Exercise: at which share of Te replaced by Se does the volume per atom of CdTe (zinc blende) reach 32.5 Å³, within 0.3 Å³? We answer this with calculations using vdW-DF-cx in SIESTA 5.4.2. The runs can be done at 0, 25, 50, 75 and 100 %. No other settings are possible.

We start at 100 %. The result is 28.2 Å³. Step 2. The value from the first run is too low. That run used an end setting, so all remaining settings lie on one side of it. We take 50 % next. The result is 31.1 Å³.

Draw a straight line through the last two results. It meets the target near 26 %. We run at 25 %, the closest setting. The result is 32.6 Å³. The result lies within the tolerance. We are done after three runs.